We want to know at which biaxial strain in the (001) plane the mean nearest-neighbour distance of ErAl2 (cubic Laves) comes to 2.9216 Å, allowing 0.0004 Å either way. PBEsol calculations in VASP 6.6.1 will tell us. The settings you can choose from are 0, +0.8, +1.6 and +2.4 %, and nothing in between can be run.

The calculation at +1.6 % comes out at 2.9184 Å. The current value is too low. We know that stretching a crystal usually moves its atoms apart. That points to +2.4 % as the next setting, and it gives 2.9214 Å. That meets the target of 2.9216 Å within the tolerance, and the search ends.